**Selecting from crystals of four elements by effective hole mass**

Among 10 crystals of four elements, we look for one whose effective hole mass equals 1.5 mₑ to within 0.1 mₑ. The effective hole mass is calculated with r2SCAN in VASP 6.6.1, one candidate after another. The crystal structures used here had been relaxed beforehand with PBEsol.

The following table summarises the minimum direct gap for all candidates, as obtained in earlier calculations.

```
candidate            minimum direct gap (eV)
ZrSi2GeO8 (I-4m2)                       2.17
Sc2InBN4 (P2/m)                         1.61
MgCd3HgS5 (R3m)                         1.13
AlIn2SbAs2 (Imm2)                       0.45
BaSr2Sn3O9 (P4/mmm)                     2.72
Na3LiAl4O8 (C2)                         4.56
AlB3P2N2 (P3m1)                         1.18
TiMnRhGe (F-43m)                        0.55
Mg2SiSnO6 (R3)                          4.36
Ba2YInSe5 (Cmc2_1)                      1.56
```

Since earlier results for crystals of four elements mostly pair a larger minimum direct gap with a larger effective hole mass, we can use the minimum direct gap to steer the search among these candidates.

For the first candidate, AlIn2SbAs2, the effective hole mass comes to 0.1 mₑ. Since the value is too low, the search turns to a larger minimum direct gap, choosing BaSr2Sn3O9 (2.72 eV). It gives 1.5 mₑ. With this result inside the tolerance, we have found the crystal we were looking for.